## Screening crystals of four elements by effective hole mass

The question is which of 14 crystals of four elements has an effective hole mass of 0.99 mₑ, to within 0.07 mₑ. The effective hole mass is calculated for one candidate at a time with VASP 6.6.1 at the revTPSS level. The table below lists the band gap of each candidate, taken from calculations carried out previously.

| candidate | structure | band gap (eV) |
|---|---|---|
| YBi2ClO4 | P4/mmm | 1.37 |
| Nb4Co4Si3Ge | P-43m | 0.92 |
| Mg4SiSnO8 | P3m1 | 2.96 |
| Sc3BePS4 | P-43m | 1.44 |
| Ga3InSbP3 | Cm | 0.53 |
| KScZr2O6 | Amm2 | 3.52 |
| MgPbTeSe | P3m1 | 1.10 |
| ScAlGa2O6 | R3 | 3.67 |
| KScHf2O6 | Amm2 | 3.55 |
| HgPb4Te4Se | R3m | 0.51 |
| TiGe2SnO6 | P4/mmm | 1.56 |
| HfSiSn2O8 | Cmmm | 2.16 |
| Al2GaBN4 | I-42m | 3.00 |
| MgZn2Hg2S5 | Imm2 | 1.14 |

Earlier results for crystals of four elements show that those with a larger band gap mostly have a larger effective hole mass, and this guides the choice of candidate. The calculation for Ga3InSbP3, the first candidate, yields 0.14 mₑ. The value lies below the target, and TiGe2SnO6, whose band gap of 1.56 eV is larger, is tried next. The result is 1.29 mₑ. A linear estimate places the target at a band gap of about 1.29 eV, and the remaining candidate nearest to it is YBi2ClO4, whose band gap is 1.37 eV. Its result is 0.95 mₑ. This is the crystal that was looked for, and no further candidates need be examined.